**The transverse speed of sound of crystals that contain zinc and the search for a target value**

Among 8 crystals that contain zinc, the aim was to find one with a transverse speed of sound of 3.56 km/s, within 0.07 km/s. Each candidate was calculated separately with PBEsol in the unnamed plane-wave code. From earlier calculations, the volume per atom of every candidate was already known. These values are listed below.

| candidate | volume per atom (Å³) |
|---|---|
| ScZnAlO4 (Imma) | 10.592 |
| Mg2Zn3CdO6 (Cm) | 12.431 |
| ZnAg2SnSe3S (Cm) | 24.711 |
| Zn2CdO3 (P6_3mc) | 13.085 |
| Mg2Zn2SeS3 (P3m1) | 21.649 |
| Zn3Te2Se (I-4m2) | 25.990 |
| ZnCu2GeSe4 (I-42m) | 21.398 |
| ZnIn2 (fluorite) | 22.928 |

For crystals that contain zinc, earlier results had shown that a larger volume per atom mostly went with a lower transverse speed of sound. The next candidate was chosen with this in mind.

1. The first candidate was ZnAg2SnSe3S, with a calculated transverse speed of sound of 1.72 km/s.
2. This was too low, so a crystal with a smaller volume per atom was chosen next: ScZnAlO4, whose volume per atom was 10.592 Å³. It gave 4.36 km/s.
3. The last two results, joined by a straight line, pointed to a volume per atom of about 14.870 Å³. The next candidate was therefore Zn2CdO3, with 13.085 Å³, and it gave 2.15 km/s.
4. A linear estimate based on the last two results gave a volume per atom of about 11.494 Å³. The closest remaining candidate, Mg2Zn3CdO6 at 12.431 Å³, gave 2.69 km/s.

The search was stopped because no untried candidate had a volume per atom between 10.592 Å³ and 12.431 Å³, which was the range where the results and the search rule placed the wanted crystal. The nearest value found was 4.36 km/s, for ScZnAlO4.